The question here is at which share of Al replaced by In the lattice parameter a of AlSb (zinc blende) comes to 6.5114 Å, to within 0.0200 Å. Calculations with PBEsol in VASP are used to find it. Keep in mind that runs are possible at 0, 25, 50, 75 and 100 % and at no other settings.

The first run, at 0 %, gives 6.1687 Å.

Since the first run sat at an extreme setting and gave too low a value, only one direction is left to search. The next run used 25 %. It gave 6.2518 Å.

The last step went the right way but not far enough, so we go further, to 50 %. This gives 6.3380 Å.

We moved in the right direction but did not go far enough. The next run is at 75 %, further on, and gives 6.4264 Å.

A linear estimate from the last two runs points to about 99 %. The nearest setting we can use is 100 %, and it gives 6.5232 Å.

The result is within the tolerance of the target value, so no further runs are needed. In total the search took five runs.